We are looking among 11 crystals of space group Amm2 that contain oxygen for one with a minimum direct gap of 3.18 eV, to within 0.04 eV. Each candidate is calculated separately with PBE in GPAW 26.7.0.

The table below lists the formation energy of each candidate, taken from earlier calculations.

```
candidate    formation energy (eV/atom)
Sr2TiPbO6                         -2.34
Sr2TiSnO6                         -2.64
KScHf2O6                          -3.06
KScZr2O6                          -3.05
HfGeO3                            -2.35
Zr3HfO8                           -3.42
KTi2BiO6                          -2.41
KScTi2O6                          -2.87
Ba3ZrHfSnO9                       -2.93
LaNbPb2O6                         -2.22
SrZr2PbO6                         -2.87
```

Earlier results for crystals of space group Amm2 that contain oxygen show that those with a higher formation energy mostly have a smaller minimum direct gap. We use this to guide the choice among the candidates. We begin with KScZr2O6 and obtain 3.68 eV. The result is above the target. We move to a higher formation energy and pick Sr2TiSnO6 (-2.64 eV/atom), which gives 3.16 eV. That is within the tolerance, so this is the crystal we were looking for.